Among 10 crystals of two elements, the task is to find one with an elastic constant C44 of 8.20 GPa, within 2.00 GPa. Candidates were run with MACE-MPA-0+D3(BJ) in MACE, one by one. Previous calculations already provide the mean nearest-neighbour distance for all candidates. They are collected in the table.

```json
[
  {"candidate": "Sc2Se3", "structure": "R-3m", "mean nearest-neighbour distance (Å)": 2.64},
  {"candidate": "SiO2", "structure": "R32", "mean nearest-neighbour distance (Å)": 1.63},
  {"candidate": "AgI", "structure": "wurtzite", "mean nearest-neighbour distance (Å)": 2.81},
  {"candidate": "SnS2", "structure": "P4_2/nmc", "mean nearest-neighbour distance (Å)": 2.42},
  {"candidate": "GeO2", "structure": "P3_121", "mean nearest-neighbour distance (Å)": 1.76},
  {"candidate": "AlSb", "structure": "zinc blende", "mean nearest-neighbour distance (Å)": 2.66},
  {"candidate": "SI2", "structure": "rutile", "mean nearest-neighbour distance (Å)": 2.68},
  {"candidate": "ZrO2", "structure": "P4_2/nmc", "mean nearest-neighbour distance (Å)": 2.09},
  {"candidate": "CsF", "structure": "rock salt", "mean nearest-neighbour distance (Å)": 3.01},
  {"candidate": "AlP", "structure": "zinc blende", "mean nearest-neighbour distance (Å)": 2.36}
]
```

Among crystals of two elements, a larger mean nearest-neighbour distance has mostly gone with a lower elastic constant C44 in earlier results, and the search uses this. A first calculation for AlP yields an elastic constant C44 of 63.22 GPa. Since the value is too high, the next candidate should have a larger mean nearest-neighbour distance. That is CsF, at 3.01 Å, and it yields 8.69 GPa. The search is finished: this is the crystal that was sought, found after two runs.